The question is at which share of Mg replaced by Ba the volume per atom of MgO (rock salt) reaches 19.251 Å³, within 0.600 Å³. This can be answered with calculations using r2SCAN+D4 in VASP. Runs can be set up at 0, 25, 50, 75 and 100 %, but not at any setting other than these.

I started at 25 %, which gives 13.428 Å³. The value is below the target. With only one point the direction is unknown, so I tried 50 % next, which gives 16.557 Å³. From a straight line through the two most recent results, the target should be at about 72 %. The run at 75 %, as close as possible to that, gives 19.041 Å³. This result is close enough to 19.251 Å³, and the search ends after three runs.